The work function of films with (0001) faces and the search for a wanted value

Which of 14 films with (0001) faces has a work function of 4.00 eV, within 0.09 eV? To answer this, LDA calculations are run in GPAW on one candidate after another. For each candidate, the mean nearest-neighbour distance is already known from earlier calculations. These values are listed below.

```
candidate       crystal structure                               film  mean nearest-neighbour distance (Å)
BaPb3(0001)                  R-3m                             22.6 Å                               3.3189
Te(0001)                   P3_121                              8.0 Å                               2.9475
LiAu(0001)                      –            10 Å, Au at the surface                               2.5503
Ge2Sn2Cl(0001)                  –  14 Å, H-capped, Cl at the surface                               2.4326
LiSc(0001)                      –            10 Å, Sc at the surface                               3.0527
TaSi2(0001)                P6_222                              4.4 Å                               2.5395
Tl3Pb(0001)              P6_3/mmc                              8.4 Å                               3.2965
Ge2Sn2F(0001)                   –   14 Å, H-capped, F at the surface                               2.2681
In3Ni2(0001)                P-3m1                              5.2 Å                               2.6174
TaNbSi4(0001)                   –             9 Å, Ta at the surface                               2.5610
Li2Mg(0001)                     –            15 Å, Mg at the surface                               3.0087
NiCu(0001)                      –             8 Å, Cu at the surface                               2.4188
KMo3S3(0001)               P6_3/m                              6.6 Å                               2.5045
Ni(0001)                        –             8 Å, Ni at the surface                               2.4079
```

Among films with (0001) faces, earlier results show that those with a larger mean nearest-neighbour distance mostly have a smaller work function. This trend guided the choice of candidates.

The first candidate is Te(0001), and its work function comes out as 5.13 eV. Since the result lies above the target, the next candidate should have a larger mean nearest-neighbour distance. This is BaPb3(0001), with 3.3189 Å, and its calculation gives 3.42 eV. By a linear estimate from the last two runs, the target lies at a mean nearest-neighbour distance of about 3.1929 Å. The calculation for the nearest remaining candidate, Tl3Pb(0001) with 3.2965 Å, gives 3.98 eV. This crystal is therefore the one that was sought, found after three runs.